### Picking one of the crystals of space group Cm by its band gap

Here is the question. Which of these 9 crystals of space group Cm has a band gap of 0.365 eV, within 0.090 eV? We calculate the band gap one candidate at a time, with PBE in CP2K 2026.2. The geometries were fixed in advance. They had been relaxed with PBEsol. Before any run, we have the mean atomic mass of each candidate. It is listed below.

```
candidate    mean atomic mass (u)
Ta3NbV2AsP5                    81
Zn2MoSiO7                      33
Al3Ga2P4N                      36
YInN2                          58
GaIn7Sb7P                     110
CaInTlN2                       77
LaScTa2O8                      56
Sn4Se3S5                       73
Hf3Ta5C5                      115
```

Here is a rule of thumb for crystals of space group Cm. When the mean atomic mass is higher, the band gap is mostly smaller. Earlier results support this, and we use it to choose. We calculate GaIn7Sb7P first and get 0.000 eV. That is too low. So we want a crystal whose mean atomic mass is lower. We take Ta3NbV2AsP5, with a mean atomic mass of 81 u. It gives 0.000 eV. We fell short. So we pick Sn4Se3S5, which has a lower mean atomic mass of 73 u. The result is 0.515 eV. Use the last two results for a linear estimate. It gives a mean atomic mass near 75 u. The best match left is CaInTlN2, at 77 u, which gives 0.305 eV. This is close enough to 0.365 eV. So this crystal is the one we wanted.